# Ti2InC (P6_3/mmc): matching a target mean nearest-neighbour distance by varying the pressure

The task was to set the pressure so that Ti2InC (P6_3/mmc) had a mean nearest-neighbour distance of 2.3398 Å, within 0.0030 Å. Calculations with CHGNet 0.3.0 in the chgnet package answered it. Runs were possible only at 0, 3, 6, 9 and 12 GPa.

A first run at 0 GPa came out at 2.3602 Å. We had a value that was too high. The physics was clear: pressure usually brings the atoms closer together. So 6 GPa came next. Its result was 2.3252 Å. A straight line through the last two runs reached the target at about 3.5 GPa. The nearest available setting was 3 GPa. It gave 2.3418 Å. This was within the tolerance. The search stopped.

The runs were as follows, in order.

| pressure (GPa) | mean nearest-neighbour distance (Å) |
|---|---|
| 0 | 2.3602 |
| 6 | 2.3252 |
| 3 | 2.3418 |